At what strain along [001] under uniaxial stress does the uniaxial stress of Ta3Si2Ge4 (C222) reach −9.5 GPa, within 0.9 GPa? This is determined by calculations with r2SCAN in VASP. The available settings are limited to -2, -1, +1 and +2 %, and no runs can be made at other values.

The initial run at −1 % gives a value of −4.4 GPa.

As more stretching needs more tensile stress, and the present result is too high, the setting −2 % lies on the appropriate side. Its run gives −9.2 GPa.

This is within the tolerance, and the search ends here.